### AlTlAsP (P3m1): finding the share of As replaced by Sb that gives the wanted lattice parameter a

We want the lattice parameter a of AlTlAsP (P3m1) to be 4.1617 Å, give or take 0.0050 Å. The setting we change is the share of As replaced by Sb. Each run is a PBE calculation in CP2K. Only a fixed set of settings can be run: 0, 25, 50, 75 and 100 %.

At 25 %, the first run gives 4.1943 Å.

This is above the target. One point alone shows no direction, so we add a run at 75 %. It gives 4.2515 Å.

We moved away from the target, so we go the other way. At 0 % we get 4.1598 Å.

That is within the tolerance, so the search stops here.

To hit exactly 4.1617 Å, interpolation between the runs suggests about 1.4 %.